Among 11 films that contain selenium, one with an ionisation energy of 5.796 eV within 0.050 eV is the goal. We compute the ionisation energy candidate by candidate with r2SCAN in VASP. We take the geometries from an earlier relaxation with PBEsol.

Previous calculations fix the band gap of every candidate. The table below gathers these results.

\begin{tabular}{lrrr}
\hline
candidate & crystal structure & film & band gap (eV) \\
\hline
Pb2SeS(11-20) & P3m1 & 7.6 Å & 1.76 \\
MgHgTeSe(11-20) & R3m & 6.7 Å & 1.72 \\
GeSnTeSe(010) & R3m & 8.4 Å & 0.74 \\
GaAgSe2(110) & I-42d & 8.4 Å & 1.76 \\
Ag8SeO3(111) & – & 11 Å, Se at the surface & 0.88 \\
InTlSe2(101) & I4/mcm & 10.4 Å & 1.56 \\
Cd5TeSe2S2(100) & Imm2 & 6.4 Å & 2.03 \\
SnPbSe2(11-20) & R-3m & 8.5 Å & 1.01 \\
Mg3TeSeS(100) & Imm2 & 8.5 Å & 2.76 \\
Mg2SeS(11-20) & R-3m & 9.4 Å & 1.66 \\
Sb4Te3Se3(010) & C2/m & 8.3 Å & 1.03 \\
\hline
\end{tabular}

For films that contain selenium, earlier results link a larger band gap to a higher ionisation energy in most cases, and the search relies on this link.

1. We begin with SnPbSe2(11-20) and obtain 4.655 eV.
2. The result falls short of the target. We turn to a crystal with a larger band gap, Mg3TeSeS(100) with 2.76 eV, and obtain 5.824 eV.

This matches the target of 5.796 eV, and the search stops after two runs.